# Exercise: the strain along [010] under uniaxial stress that gives W3Si5Ge (Cm) a chosen volume per atom

Find the strain along [010] under uniaxial stress at which W3Si5Ge (Cm) has a volume per atom of 13.626 Å³, within 0.020 Å³. The runs use PET-OMAD-S in UPET. The search is restricted to -1.5, 0, +1.5 and +3 %, since no other settings can be run.

We begin at +3 % and obtain 13.928 Å³.
Because stretching a crystal usually gives it more volume, a result that is too high calls for +1.5 % next. It gives 13.777 Å³.
By a straight line through the last two runs, the target lies at about 0.0 %. Running 0 %, the closest available, yields 13.631 Å³.
Close enough to 13.626 Å³, within the tolerance. Done.